Using r2SCAN in GPAW, I look for the pressure at which the lattice parameter c of Ge5TeSe4 (C2/m) equals 9.7418 Å, within 0.0060 Å. You can choose among 0, 0.5, 1, 1.5 and 2 GPa, since these are the settings at which runs can be done.

At 1 GPa, the first result is 9.7976 Å. The current result is too high. I use the fact that pressure usually shortens the lattice parameters to choose the side, and run 1.5 GPa. The result is 9.7715 Å.

According to a linear estimate from the last two runs, about 2.07 GPa should hit the target. The nearest available choice is 2 GPa. It yields 9.7452 Å. The result lies within the tolerance, so I am done after three runs.